Strain along [010] under uniaxial stress as a control parameter for the transverse strain of Cr3Se4 (C2/m)

At which strain along [010] under uniaxial stress does Cr3Se4 (C2/m) reach a transverse strain of 0.3 %, within 0.1 %? We determine this by PBE calculations with VASP 6.6.1. In this protocol, the allowed settings are fixed to -2, -1, +1 and +2 %. Intermediate settings cannot be run.

We start at +2 % and obtain -0.6 %.

Known from physics: a crystal that is stretched in one direction usually shrinks across it. With the current value too low, the search moves to -1 % and obtains 0.3 %.

The result is within the tolerance, which completes the search. In total we made two runs.